This report tracks a search among 17 crystals of space group C2/m for a minimum direct gap of 4.3 eV within 0.1 eV, using PBE in Quantum ESPRESSO, one candidate per run.

Known mean nearest-neighbour distance of the candidates, from earlier calculations:

```
candidate   mean nearest-neighbour distance (Å)
NaSc2CuO4                                  1.99
YAl3N4                                     2.04
Y2Si2O7                                    1.75
Mg4HfSiO8                                  1.91
Sc4PClO4                                   2.15
Sr4ScNbO8                                  2.15
HfSiO4                                     1.84
Y2ScInN4                                   2.34
GaBiO3                                     2.05
Sc3AlIn2N6                                 2.19
TiZn2SnO6                                  1.96
NaLi2Bi3S6                                 2.77
Sc2Al3InN6                                 2.16
LaYN2                                      2.48
LuInO3                                     2.13
YSc2In2N5                                  2.28
MoPb2O5                                    1.99
```

Earlier results show that for crystals of space group C2/m the mean nearest-neighbour distance and the minimum direct gap mostly move in opposite directions: a larger mean nearest-neighbour distance, a smaller minimum direct gap. The choice follows this rule.

The first candidate is MoPb2O5, with a minimum direct gap of 3.1 eV. Since the value is too low, we pick Y2Si2O7, whose mean nearest-neighbour distance is smaller at 1.75 Å. The result is 4.9 eV. A linear estimate from the last two results places the target near a mean nearest-neighbour distance of 1.83 Å. The closest remaining candidate is HfSiO4, at 1.84 Å, which gives 4.4 eV. This crystal is therefore the one looked for. Search complete after three runs.